Searching among crystals that contain zirconium for a target Young's modulus

Among 13 crystals that contain zirconium, we look for a Young's modulus of 289.6 GPa, allowing a tolerance of 10.0 GPa. The Young's modulus is computed with r2SCAN in the unnamed code, one candidate at a time.

The volume per atom of each candidate is known from earlier calculations and is listed in the following table.

```
candidate          volume per atom (Å³)
ZrGeO4 (Cmmm)                     11.11
ZrVWC2 (R3m)                      12.23
ZrHf3N4 (P-6m2)                   11.72
ZrAg (P4/mmm)                     19.60
ZrSnTe (P4/nmm)                   24.55
ZrTiN2 (P4/mmm)                   10.92
ZrMoN (P3m1)                      14.07
ZrNb2MoN4 (P-6m2)                 10.79
Zr2HfCN2 (P-3m1)                  12.28
Zr3HfSi8 (Cm)                     16.61
ZrTi2TaN4 (P4mm)                  10.50
ZrTaGe2 (P4/mmm)                  19.01
ZrVN (P4/nmm)                     12.75
```

For crystals that contain zirconium, earlier results indicate that the Young's modulus is mostly lower when the volume per atom is larger. The search makes use of this.

1. For ZrTaGe2, the first candidate, the Young's modulus comes out as 171.9 GPa.
2. The result lies below the target. Moving to a smaller volume per atom, we calculate ZrMoN (volume per atom 14.07 Å³) and find 290.1 GPa.

No further crystals need to be examined, since this one meets the target within the tolerance.